We want to find, among 14 crystals that contain boron, one whose density is 6.0 g/cm³ to within 0.2 g/cm³. Each candidate is calculated in turn with PBEsol in VASP. Below, each candidate is shown with its mean atomic mass, known beforehand.

| candidate | mean atomic mass (u) |
|---|---|
| GaBP2 (R3m) | 35.62 |
| Ga3B3AsN5 (Cm) | 32.21 |
| Al4BSb2As3 (R3m) | 58.70 |
| Sc2AlB3N6 (P31m) | 19.45 |
| Ga2BAsP2 (I-4m2) | 47.85 |
| CeIr3B (Pm-3m) | 145.52 |
| NbSn2B (R3m) | 85.28 |
| GaB4Sb2N3 (R3m) | 39.85 |
| LuBSe3 (R-3c) | 84.54 |
| AlBN2 (P3m1) | 16.45 |
| AlGa4B3As4N4 (P3m1) | 43.38 |
| Al2InBSb3P (Amm2) | 71.98 |
| Al3Ga2B3N8 (Pm) | 22.80 |
| GaBPN (P3m1) | 31.38 |

The choice is guided by a pattern seen in earlier results for crystals that contain boron: a higher mean atomic mass mostly comes with a higher density.

The first candidate is AlBN2, and its density comes out as 3.3 g/cm³.

Because the result is too low, we choose Ga2BAsP2 next, whose mean atomic mass of 47.85 u is higher. Its value is 4.5 g/cm³.

Drawing a straight line through the two latest results suggests a mean atomic mass of roughly 87.10 u. The closest remaining crystal is NbSn2B, at 85.28 u, which yields 7.6 g/cm³.

The linear estimate from the last two results is a mean atomic mass of about 65.96 u, so we take Al2InBSb3P, whose mean atomic mass of 71.98 u is nearest among those left. It gives 4.8 g/cm³.

Fitting a straight line through the two most recent results gives a mean atomic mass of about 77.68 u, and the nearest remaining candidate, LuBSe3 at 84.54 u, yields 5.9 g/cm³.

With this result the search is complete, as this crystal is the one we set out to find.